We want the strain along [010] under uniaxial stress at which ZrTiTe4 (P2/m) has a volume per atom of 27.749 Å³. A deviation of up to 0.040 Å³ is acceptable. The calculations use rev-vdW-DF2 in VASP 6.6.1. The allowed settings are -2.4, -1.2, 0, +1.2 and +2.4 %, and no others.

A first calculation at 0 % yields 28.139 Å³. We have a value that is too high. It is known that stretching a crystal usually gives it more volume. That points the search toward -2.4 %. With -2.4 % we obtain 27.768 Å³. That is close enough to 27.749 Å³. No further run is needed.